To find which of 11 crystals of space group Cm reaches a minimum direct gap of 1.181 eV (within 0.100 eV), I ran r2SCAN in GPAW on one candidate after another. From earlier calculations I already had the formation energy of each candidate:

```
candidate    formation energy (eV/atom)
Zn2CdHg3Te6                       -0.38
Mg2TiSiO6                         -3.03
Al2In3As5                         -0.48
CaMg2CdSe4                        -1.40
AlBN2                             -1.12
Pb2TeS                            -0.57
ZrSnPb2Se6                        -0.72
Al4GaSb4As                        -0.33
AlIn6As6P                         -0.43
AlGa2BSb4                         -0.02
Hf2GeSnO8                         -2.67
```

In earlier results for crystals of space group Cm, the ones with a higher formation energy mostly had a smaller minimum direct gap, which is what I used here.

I began with Mg2TiSiO6. Its minimum direct gap comes out at 4.232 eV.

Since the value is too high, the next choice is ZrSnPb2Se6, whose formation energy is higher at -0.72 eV/atom. The result is 1.200 eV.

This is the one, and the search ends here.